Locating a crystal with a given band gap among crystals that contain molybdenum

The task is to find, among 8 crystals that contain molybdenum, a crystal whose band gap is 2.4 eV to within 0.1 eV. Candidates are computed one by one with AM05 in Quantum ESPRESSO 7.5. The geometries used here come from an earlier relaxation with PBE+D3(BJ).

The table below gives the known mean atomic mass of each candidate.

| candidate | structure | mean atomic mass (u) |
|---|---|---|
| Ta2WMoSe8 | Pmm2 | 106 |
| TaMoSe2S2 | P3m1 | 83 |
| MoSeS | P6_3mc | 69 |
| TiMoN2F4 | Amm2 | 31 |
| MoGeN2F4 | Amm2 | 34 |
| Mo4TeSe4S3 | Pm | 77 |
| W3MoS8 | P-6m2 | 75 |
| MoSiN2F4 | Amm2 | 29 |

Earlier results for crystals that contain molybdenum show that those with a higher mean atomic mass mostly have a smaller band gap. This guides the choice of the next candidate.

We calculate W3MoS8 first and obtain 0.8 eV. Since this falls short, we choose a candidate with a lower mean atomic mass, namely TiMoN2F4 (31 u). Its result is 1.7 eV. Too low. The next candidate, MoSiN2F4, has a lower mean atomic mass (29 u) and gives 2.4 eV. With 2.4 eV, MoSiN2F4 meets the target of 2.4 eV, after three runs.